I looked for a crystal among 12 crystals of three elements whose formation energy is -0.6766 eV/atom to within 0.0700 eV/atom, computing one at a time with PBE in GPAW.

Each candidate's mean atomic mass is known in advance:

```
candidate  structure  mean atomic mass (u)
ScTaC2      P6_3/mmc                 62.48
CuAg2Sn      Heusler                 99.50
NiIrRu          P3m1                117.33
Zn2Fe3Ni5     P4/mmm                 59.18
Ni8SiGe3       P-6m2                 59.63
ZrHf3N4        Pm-3m                 85.34
WMoC             R3m                 97.27
TaVSe5          C2/m                 89.54
Nb3Mo5N8          Cm                 54.41
CoPd3Si4        P4mm                 61.32
HfNbO4      I4_1/amd                 55.90
Zr3HfSe8        Pmmm                 90.33
```

Earlier results for crystals of three elements show that a higher mean atomic mass mostly goes with a higher formation energy, which guides the choice here. Zn2Fe3Ni5 goes first and gives a formation energy of -0.1239 eV/atom. Above the target. A lower mean atomic mass is tried with Nb3Mo5N8 (54.41 u), which gives -0.6552 eV/atom. This crystal fits, so the search stops.